## Finding the share of S replaced by Te at which CuInS2 (I-42d) reaches a target density

The aim of this numerical experiment is to find the share of S replaced by Te at which the density of CuInS2 (I-42d) reaches 5.207 g/cm³, within 0.060 g/cm³, using PBEsol calculations in SIESTA. Runs are available at 0, 25, 50, 75 and 100 % and at no other setting.

At 75 %, the starting point of the search, the result is 5.830 g/cm³. The result lies above the target. One run alone does not reveal the direction in which to move, so we try 25 % next and obtain 5.241 g/cm³. That is close enough to the target, so the search stops at this point, having taken two runs.